### Which pressure sets the lattice parameter a of CsLaTi2S6 (P-6m2) to a given value

Question: at what pressure does the lattice parameter a of CsLaTi2S6 (P-6m2) reach 6.416 Å, within 0.007 Å? I answered this with PBEsol calculations in Quantum ESPRESSO. The setting can only take the values 0, 1.5, 3 and 4.5 GPa.

The initial calculation at 0 GPa gives 6.563 Å. Current result: too high. Pressure usually shortens the lattice parameters, so the correction points one way, and 3 GPa is the next run. It gives 6.457 Å. Fitting a line through the last two results puts the target near 4.2 GPa. I ran the nearest setting, 4.5 GPa: 6.413 Å. This meets the target within the tolerance. Total: three runs.